Finding the pressure that gives TiSi2O6 (C2) a target lattice parameter a

We search for the pressure at which the lattice parameter a of TiSi2O6 (C2) reaches 8.9847 Å within 0.0600 Å, computing each run with SevenNet-0 in SevenNet. The setup permits runs at 0, 2.5, 5, 7.5 and 10 GPa. No intermediate or further settings enter the calculation.

We start at 0 GPa and obtain 9.4982 Å. The current value is too high. Since pressure usually shortens the lattice parameters, the search moves to 2.5 GPa, which gives 9.2588 Å. A straight line through the two latest runs points to about 5.4 GPa. The closest available setting, 5 GPa, returns 8.9889 Å. That meets the tolerance, so no further run is needed.